At what biaxial strain in the (001) plane does the volume per atom of TiNbAl5Cu (P4/mmm) reach 14.847 Å³, within 0.040 Å³? Calculations with PET-MAD-S 1.6 in UPET 0.3.1 answer this question. Calculations can be run only at the settings -2, -1, 0, +1 and +2 %.

At 0 %, the calculation yields 15.331 Å³. At this stage the value is too high. Because stretching a crystal usually gives it more volume, the search moves to -1 %. The result is 15.105 Å³. The last two runs define a straight line. It meets the target at roughly -2.1 %, so the next run is at -2 %. The value is 14.874 Å³. The tolerance is satisfied. The search therefore ends.